We have 12 films with (110) faces and want the one whose electron affinity is 3.28 eV, within 0.06 eV. Each candidate gets its own PBE calculation in GPAW 26.7.0, one after another.

To start with, this is the band gap of each candidate from earlier calculations:

| candidate | crystal structure | film | band gap (eV) |
|---|---|---|---|
| ZnO(110) | zinc blende | 9.8 Å | 1.1 |
| Cs2CaZnBr6(110) | Fm-3m | 11.8 Å | 2.6 |
| HfSiO4(110) | F-43m | 5.9 Å | 4.5 |
| GaAs(110) | – | 10 Å, As at the surface | 0.9 |
| KTlI2(110) | P4/mmm | 9.2 Å | 2.3 |
| MgHf2IN3(110) | P4/mmm | 6.7 Å | 0.5 |
| Ba2YTaO6(110) | Fm-3m | 6.0 Å | 2.2 |
| InP(110) | zinc blende | 4.2 Å | 1.8 |
| MgSnPb4S6(110) | P2/m | 10.8 Å | 0.7 |
| MgSe(110) | rock salt | 9.7 Å | 0.8 |
| AlN(110) | rock salt | 7.2 Å | 0.7 |
| Lu2Si2O7(110) | C2/m | 10.7 Å | 4.0 |

We lean on earlier results for films with (110) faces here, which show that those with a larger band gap mostly have a smaller electron affinity.

1. The first calculation is for MgHf2IN3(110), and the result is 4.33 eV.
2. We're above the target, so we pick Cs2CaZnBr6(110), whose band gap of 2.6 eV is larger. That gives 3.63 eV.
3. The linear estimate from the last two results is a band gap of about 3.7 eV. Of those left, Lu2Si2O7(110) is nearest, with 4.0 eV, and it comes out at 2.51 eV.

If you put the results up on the board next to the rule that guided the search, they say the band gap of the crystal we are looking for ought to lie between 2.6 eV and 4.0 eV. When we check the candidates we have not tried yet, though, none of them lands in that range. The nearest result was 3.63 eV, which came from Cs2CaZnBr6(110).